Sought: the strain along [001] under uniaxial stress that brings the density of MoP2 (C2/m) to 6.081 g/cm³, within 0.007 g/cm³. Each run uses PBEsol in the unnamed plane-wave code. Only the settings -2.4, -1.2, 0, +1.2 and +2.4 % are available for calculation, and no values in between can be run.

The search begins at 0 %, with a result of 6.115 g/cm³. It is known that stretching a crystal usually lowers its density. Because the current value is too high, the next run used +1.2 % and obtained 6.082 g/cm³. That result is within the tolerance, and the search stops after two runs.